**Determination of the biaxial strain in the (010) plane at which Ba2ZnBi2 (Ibam) attains a target in-plane stress**

Calculations with PBE in GPAW 26.7.0 were used to find the biaxial strain in the (010) plane that brings the in-plane stress of Ba2ZnBi2 (Ibam) to -1.17 GPa within 0.20 GPa. Within this data set, the setting takes the values -3, -1.5, +1.5 and +3 % only.

The search starts at -3 %, with a result of -2.29 GPa. The result is too low. The side of the next step is fixed by the fact that more stretching needs more tensile stress, and the run at +1.5 % gave 0.90 GPa. A straight line through the last two runs reaches the target at about -1.4 %. The nearest available setting is -1.5 %, which gives -1.06 GPa. With this result inside the tolerance, the search is complete. It required three runs.